Goal: find the share of Ag replaced by Hg at which the distance to the site's neighbours of GaAgO2 (R-3m) reaches 2.12 Å, within 0.01 Å. Calculations with PET-OMat-S in UPET 0.3.1 answer this. Runs are possible only at 0, 7.69, 14.29 and 25 %.

At 25 % the result is 2.25 Å. 7.69 % comes next, because the first run, made at an extreme setting, gave too high a value and left settings on one side only. Result: 2.14 Å. Right direction, but too short a step. Going further, to 0 %, gives 2.12 Å. The search ends with this run, as the result lies within the tolerance.